The aim is a crystal among 14 bismuth-doped crystals whose change in volume per atom is 2.093 %, within 0.300 %. The change in volume per atom is obtained with MACE-MPA-0 in MACE 0.3.16 for one candidate after another.

The table lists the distance to the site's neighbours of each candidate from earlier calculations.

| candidate | crystal structure | defect | mean distance to neighbours (Å) |
|---|---|---|---|
| ZrGeO4 | I4_1/a | Bi-doped, cell of 24 atoms | 2.131 |
| YAl2Ru3 | P6/mmm | Bi-doped, cell of 36 atoms | 2.654 |
| Co3Sn2S2 | R-3m | Bi-doped, cell of 28 atoms | 2.777 |
| SiGe3C4 | P-43m | Bi-doped, cell of 32 atoms | 2.247 |
| SiGe2SnO8 | Cmm2 | Bi-doped, cell of 24 atoms | 2.166 |
| HfSnO4 | Cmmm | Bi-doped, +3% biaxial strain in the (001) plane, cell of 24 atoms | 2.246 |
| Mg2Zr3O8 | P6_3mc | Bi-doped, cell of 26 atoms | 2.291 |
| ZnCuAgSnSe4 | I-4 | Bi-doped, cell of 32 atoms | 2.817 |
| PdTe | NiAs type | Bi-doped, cell of 32 atoms | 2.900 |
| GeSn3O8 | Immm | Bi-doped, cell of 24 atoms | 2.192 |
| CdAs2 | I4_122 | Bi-doped, cell of 24 atoms | 2.888 |
| KMgScN2 | P-4m2 | Bi-doped, cell of 40 atoms | 2.323 |
| Si2GeN4 | P2_1/m | Bi-doped, cell of 28 atoms | 2.094 |
| MgSiO3 | R-3 | Bi-doped, cell of 40 atoms | 2.320 |

Earlier data on bismuth-doped crystals show that the change in volume per atom is mostly smaller where the distance to the site's neighbours is larger. This holds for bismuth-doped crystals and directs the search. A first calculation for Bi-doped Co3Sn2S2 yields 1.057 %. The target lies above this value, so Bi-doped YAl2Ru3, at a smaller distance to the site's neighbours of 2.654 Å, is calculated next: 2.026 %. This is the crystal sought. The search took two runs.